This page records a search for the pressure at which the band gap of SrHfO3 (cubic perovskite) comes to 5.607 eV, with a tolerance of 0.007 eV. All runs use G0W0@PBE in ABINIT 10.8.3. Structures were not relaxed in these runs but taken from a prior relaxation with PBE. Only the settings 0, 3, 6 and 9 GPa are available for runs.

We start at 0 GPa, which gives 5.481 eV. The first setting tried sits at the edge of the range, and the result was too low. Only settings on one side are left to try. 3 GPa comes next and yields 5.533 eV. From a straight line through the last two runs, the target should lie near 7.3 GPa. A run at 6 GPa, the nearest setting on offer, gives 5.578 eV. Drawing a straight line through the last two results puts the target at roughly 7.9 GPa. We therefore run at 9 GPa, the closest setting available, and get 5.612 eV. That is within the tolerance, and the search is complete.